The question is at which biaxial strain in the (001) plane the volume per atom of AlAgSe2 (I-42d) reaches 24.418 Å³, within 0.010 Å³. Calculations with AM05 in VASP 6.6.1 answer it. Each run must use one of the settings -1, -0.5, 0, +0.5 and +1 %.

The first run, at 0 %, gives 24.288 Å³. The value so far is too low. It is known that stretching a crystal usually gives it more volume. The next setting is chosen on the side this points to. That setting is +1 %. It gives 24.422 Å³. This value counts as a match for the target of 24.418 Å³. The search ends here. By interpolation, the value of 24.418 Å³ lies at about +0.970 %.